We determine, with PET-OMat-S+D3(BJ) calculations in UPET, the pressure that brings the change in volume per atom of Ga2SeS (R3m) to -11.88 % within 0.40 %. Calculations are available only at 1.5, 3, 4.5 and 6 GPa.

A first calculation at 1.5 GPa gives -4.14 %.
The value from the first run, at the end of the range, is too high. The search therefore continues on the one remaining side with 3 GPa, which yields -7.16 %.
Drawing a straight line through the last two results gives about 5.3 GPa for the target. We use 6 GPa, the nearest available setting, and obtain -11.63 %.
This meets the target of -11.88 % within the tolerance, and no further runs are needed.